This entry determines the biaxial strain in the (10-10) plane at which ScAlN2 (R-3m) attains a band gap of 0.706 eV, within a tolerance of 0.005 eV. The calculations use PBE and were run in VASP 6.6.1. The crystal structures had previously been relaxed with PBEsol, and these calculations were made on the relaxed structures. Only the settings -1, -0.5, 0, +0.5 and +1 % are accessible to calculation.

Starting at +1 %, one obtains 0.803 eV. A value that is too high at the extreme setting used first confines the search to one side. Accordingly, the next run is made at 0 % and gives 0.758 eV. Drawing a straight line through the two most recent results, one expects the target at roughly -1.16 %. At -1 %, the nearest setting to this, the value is 0.703 eV. It agrees with the target of 0.706 eV within the tolerance, which concludes the search.